Target: a minimum direct gap of 1.52 eV, within 0.07 eV, among 13 crystals that contain indium. Each candidate is calculated in turn with rSCAN in GPAW. Structural relaxation preceded these calculations and was done with r2SCAN. Known values of the mean atomic mass for the candidates:

| candidate | structure | mean atomic mass (u) |
|---|---|---|
| AlIn2AsP2 | Imm2 | 65.6 |
| Al2InAsP2 | P3m1 | 50.9 |
| Al2InSbP2 | Imm2 | 58.7 |
| AlInSbP | P3m1 | 73.6 |
| InCuSeS | Pmm2 | 72.3 |
| InS | Pnnm | 73.4 |
| AlGa4InN6 | P3m1 | 42.1 |
| Sc3InO6 | Pm | 34.6 |
| GaIn2As2P | I-4m2 | 80.0 |
| Sc3Al2InN6 | C2 | 32.3 |
| YScInN3 | Imm2 | 48.5 |
| In2AsP | R3m | 83.9 |
| Sc3Ga2InN6 | C2 | 39.4 |

For crystals that contain indium, earlier results show that a higher mean atomic mass mostly goes with a smaller minimum direct gap, and the choice of candidates follows this.

We start with Al2InAsP2, which gives 2.15 eV. To lower the result, AlIn2AsP2 is chosen for its higher mean atomic mass of 65.6 u. It gives 1.47 eV. With the target of 1.52 eV met within tolerance, this crystal ends the search. In total, two runs were made.